## Finding the strain along [0001] under uniaxial stress that gives In3NiPd (P3m1) the wanted transverse strain

Using UPET 0.3.1 with PET-OMAD-S, I searched for the strain along [0001] under uniaxial stress at which the transverse strain of In3NiPd (P3m1) comes to -0.24 %, within 0.04 %. The settings we could run are -1.5, -0.75, +0.75 and +1.5 %. Nothing in between was computed.

First run at -1.5 %: 0.43 %. The value so far is too high. Since a crystal that is stretched in one direction usually shrinks across it, the next run goes to -0.75 %, which gives 0.22 %. The last two runs, joined by a straight line, hit the target at roughly +0.89 %. +0.75 % is the nearest setting I can use, and it gives -0.22 %. Close enough to the target of -0.24 %. Done after three runs.